Using VASP with PBEsol, we determine the biaxial strain in the (111) plane at which the strain normal to the plane of LiAl (Fd-3m) comes to 0.49 %, allowing a tolerance of 0.05 %. Runs are limited to -2, -1, +1 and +2 %, and no intermediate settings are available.

At +2 %, the starting point, the result is -0.45 %.

So far the value is too low. It is known that a crystal that is stretched in a plane usually gets thinner across it. The search therefore moves to +1 %, which gives -0.26 %.

A linear estimate from the last two results places the target near -2.9 %. We therefore run at -2 %, the closest available setting, and obtain 0.52 %.

The deviation from the target is now within the tolerance. In all, three runs were made.